Dependence of the density of NbSnS2 (P6_3/mmc) on the pressure

For NbSnS2 (P6_3/mmc), the pressure is varied until the calculated density equals 5.73 g/cm³ within 0.02 g/cm³. All runs use r2SCAN in VASP 6.6.1. Calculations are available only at the settings 0, 1.5, 3, 4.5 and 6 GPa.

At 6 GPa, the first calculation yields 5.81 g/cm³. The value so far is too high. Since pressure raises the density, the next run used 3 GPa, which gave 5.64 g/cm³. The last two results, joined by a straight line, point to about 4.6 GPa. Since the nearest available setting is 4.5 GPa, the next run is made there. It gives 5.73 g/cm³. The result falls within the tolerance, which ends the search after three runs.